# Finding the number of layers that gives GeSe (Pnma) a chosen electron affinity

For GeSe (Pnma) we are looking for the number of layers that gives an electron affinity of 3.19 eV, with a tolerance of 0.02 eV. The calculations use HSE06 in VASP. Before any of this, the structures had already been relaxed with rev-vdW-DF2. The list of possible settings is short: 1, 2, 3 and 4 layers. Nothing outside that list can be run.

Starting at 3 layers, we get 3.42 eV. The value is above the target, and one point doesn't show us the direction. A second run at 2 layers gives 3.36 eV. We moved in the right direction but fell short. The next run is further on, at 1 layer, and gives 3.20 eV. That falls within the tolerance, so we are done.